Using r2SCAN in GPAW, we look for the strain along [001] under uniaxial stress at which MgZn2Se3 (Imm2) reaches a volume per atom of 23.973 Å³, allowing 0.010 Å³ either way. Only a fixed set of settings is available for runs, namely 0, +1.5, +3 and +4.5 %.

The first run, at 0 %, gives 23.805 Å³. So far the result is too low. The physics helps here: stretching a crystal usually gives it more volume. Following that, we go to +3 %, which gives 23.975 Å³. This falls inside the tolerance, so the search is finished. If we interpolate between the runs, the value would be exactly 23.973 Å³ at about +2.96 %.